We're looking through 15 crystals that contain niobium for an effective electron mass of 3.18 mₑ, with a tolerance of 0.10 mₑ. The effective electron mass of each candidate is calculated with r2SCAN in GPAW 26.7.0 as we go.

The table below lists the minimum direct gap of each candidate, known from earlier calculations.

| candidate | structure | minimum direct gap (eV) |
|---|---|---|
| La2TaNbO8 | P2 | 4.16 |
| AgNbO3 | R-3 | 2.73 |
| BaNaTiNbO6 | F-43m | 2.08 |
| KNbS3 | R3m | 1.55 |
| Y2TaNbO8 | C2 | 4.44 |
| Na3Ta2NbB2O12 | Amm2 | 2.85 |
| Y2TaNbO8 | P2 | 4.28 |
| NaSrHfNbO6 | F-43m | 3.02 |
| NbAg3Te3Se | R3m | 1.66 |
| NbAlSi2O8 | I-4m2 | 4.02 |
| Na2TaNbO6 | Fm-3m | 2.40 |
| KBaZrNbO6 | F-43m | 2.77 |
| BaScNbPbO6 | R3 | 3.25 |
| Cs2TaNbO6 | Fm-3m | 1.96 |
| Ba2ScNbO6 | P4/mmm | 1.07 |

We can lean on earlier results here. For crystals that contain niobium, a larger minimum direct gap mostly comes with a larger effective electron mass. Starting with KBaZrNbO6, we get an effective electron mass of 0.51 mₑ. The result lies below the target. The next candidate therefore has a larger minimum direct gap, namely Y2TaNbO8 (C2) at 4.44 eV, and gives 3.25 mₑ. Here we have it: this crystal is the one we wanted.